The question is which biaxial strain in the (0001) plane gives PdIr (R-3m) a density of 16.988 g/cm³, to within 0.050 g/cm³. I answered it with PET-OMat-S calculations in UPET. Runs are only available at -2.4, -1.2, 0, +1.2 and +2.4 %.

At +2.4 % the result is 16.203 g/cm³. The value is too low, and since stretching a crystal usually lowers its density, the next run uses 0 %. It gives 16.702 g/cm³.

A straight line through the last two runs reaches the target at about -1.4 %. The nearest available setting is -1.2 %, which gives 16.963 g/cm³. Close enough to 16.988 g/cm³, so that ends the search after three runs.